We search 16 films with (11-20) faces that contain selenium for an electron affinity of 4.1 eV, within 0.1 eV. Candidates are calculated one by one with HSE06@PBE in GPAW. The structures were relaxed beforehand with r2SCAN. We already know the band gaps from earlier calculations. They are:

```
candidate          crystal structure   film  band gap (eV)
MgPbSeS(11-20)                 P-6m2  7.9 Å            2.3
ZnBeCdSe3(11-20)                P3m1  4.0 Å            3.4
MgCdSe2(11-20)                   R3m  4.3 Å            3.3
Zn3Te2Se(11-20)                 P3m1  6.4 Å            2.5
MgCd2Te2Se(11-20)               P3m1  6.7 Å            2.5
ZnCdTeSe(11-20)                  R3m  8.6 Å            2.2
Zn2TeSe(11-20)                  P3m1  8.4 Å            2.7
Ge2SnTe2Se(11-20)               P3m1  6.3 Å            1.1
ZnHgSeS(11-20)                  P3m1  4.1 Å            3.0
Ca2TeSe(11-20)                   R3m  7.1 Å            3.0
ZnCd2TeSe2(11-20)               P3m1  4.4 Å            2.8
MgSe(11-20)                 wurtzite  6.3 Å            3.7
Cd2SeS(11-20)                   P3m1  6.3 Å            2.7
MgHgSe2(11-20)                   R3m  6.4 Å            2.2
Zn2CdSeS2(11-20)                P3m1  3.9 Å            3.5
Zn2BeSeS2(11-20)                P3m1  7.5 Å            3.7
```

Earlier results for films with (11-20) faces that contain selenium link the two properties: a larger band gap usually means a smaller electron affinity. We use this to choose.

We start with Zn3Te2Se(11-20), which gives 3.4 eV. This lies below the target. We move to a smaller band gap and pick Ge2SnTe2Se(11-20) (1.1 eV). It gives 4.0 eV. The target was 4.1 eV, and this crystal meets it. We stop after two runs.